Question: which of 11 films that contain aluminium has a minimum direct gap of 3.4 eV, within 0.1 eV? The minimum direct gap is calculated with PBEsol in the unnamed code, one candidate at a time. The mean nearest-neighbour distance of each candidate is known from earlier calculations and listed below.

```json
[
  {"candidate": "Al2O3(11-20)", "crystal structure": "R3m", "film": "6.0 Å", "mean nearest-neighbour distance (Å)": 1.78},
  {"candidate": "AlN(001)", "crystal structure": "rock salt", "film": "4.0 Å", "mean nearest-neighbour distance (Å)": 2.02},
  {"candidate": "AlAuTe2(11-20)", "crystal structure": "P3m1", "film": "6.6 Å", "mean nearest-neighbour distance (Å)": 2.65},
  {"candidate": "NbAlO4(010)", "crystal structure": "Pbcn", "film": "5.6 Å", "mean nearest-neighbour distance (Å)": 1.80},
  {"candidate": "Al4PN3(11-20)", "crystal structure": "P3m1", "film": "4.9 Å", "mean nearest-neighbour distance (Å)": 1.90},
  {"candidate": "AlGaO3(010)", "crystal structure": "Cc", "film": "8.4 Å", "mean nearest-neighbour distance (Å)": 1.73},
  {"candidate": "AlAsN2O(010)", "crystal structure": "Cc", "film": "8.7 Å", "mean nearest-neighbour distance (Å)": 1.73},
  {"candidate": "AlIn2Sb2As(11-20)", "crystal structure": "P3m1", "film": "6.6 Å", "mean nearest-neighbour distance (Å)": 2.65},
  {"candidate": "Al2GaAs3(11-20)", "crystal structure": "P3m1", "film": "10.0 Å", "mean nearest-neighbour distance (Å)": 2.44},
  {"candidate": "ScAlGaN3(11-20)", "crystal structure": "P3m1", "film": "9.7 Å", "mean nearest-neighbour distance (Å)": 1.91},
  {"candidate": "Al3GaO6(11-20)", "crystal structure": "R-3", "film": "9.8 Å", "mean nearest-neighbour distance (Å)": 1.82}
]
```

For films that contain aluminium, a larger mean nearest-neighbour distance has mostly gone with a smaller minimum direct gap in earlier results, and the choice follows this. For Al2O3(11-20), the first candidate, the minimum direct gap is 4.1 eV. Too high, so next a crystal with a larger mean nearest-neighbour distance: AlN(001), at 2.02 Å. It gives 3.1 eV. A linear estimate puts the target at a mean nearest-neighbour distance of about 1.95 Å. ScAlGaN3(11-20), at 1.91 Å, is the nearest remaining candidate and gives 2.0 eV. ScAlGaN3(11-20) moved the result away from the target, against the rule of thumb. So mean nearest-neighbour distance is not all that counts. The search continues. To raise the result, the next crystal has a smaller mean nearest-neighbour distance: NbAlO4(010), 1.80 Å, giving 4.0 eV. Linear estimate from the last two results: mean nearest-neighbour distance about 1.83 Å. The nearest remaining candidate, Al3GaO6(11-20) at 1.82 Å, gives 3.5 eV. This crystal meets the target 3.4 eV, and the search ends.